Which thickness of a film with (001) faces gives Mg2ZnO3 (Immm) a minimum direct gap of 1.494 eV, within 0.020 eV? Runs with PBEsol in Quantum ESPRESSO settle this. Restrict the search to 4.5, 9, 13.5 and 17.9 Å, since these are the only settings at which runs can be carried out.

Starting at 4.5 Å, the calculation gives 0.442 eV. Since the first run was already at an end of the range and came out too low, all remaining settings lie on one side. 13.5 Å is next and gives 1.485 eV. That is close enough to the target, so we stop here.